### Finding the biaxial strain in the (010) plane that gives MgGeN2 (P2_1/c) the wanted in-plane stress

For MgGeN2 (P2_1/c), we search for the biaxial strain in the (010) plane that gives an in-plane stress of -1.656 GPa, within 0.400 GPa. Each run uses PBEsol in GPAW. We can run the calculations only at -2, -1, +1 and +2 %.

At +1 %, the first calculation yields 1.959 GPa.
With the value too high, we turn to -2 %, because more stretching needs more tensile stress. This run gives -3.498 GPa.
A straight line through the last two runs reaches the target at about -1.0 %. The nearest available setting is -1 %, which gives -1.824 GPa.
With this result inside the tolerance, the search is complete.